We want the band gap of AlN (wurtzite) to come to 4.21 eV, give or take 0.10 eV, and we look for the share of Al replaced by Ga that does this. Each run is an r2SCAN+rVV10 calculation in VASP 6.6.1. Before these calculations, the structures had been relaxed with r2SCAN, which is not the method used for the values here. We can only run the calculation at the following settings: 0, 25, 50, 87.5 and 100 %.

The first run, at 87.5 %, gives 2.60 eV.

That is too low, and from a single run we cannot tell which way to go. A second run at 50 % gives 3.54 eV.

Fitting a straight line through the last two results gives about 23 %. The next run is at 25 %, as close as we can get, and it gives 4.14 eV.

With this, we are within the tolerance of the target, and no further runs are needed.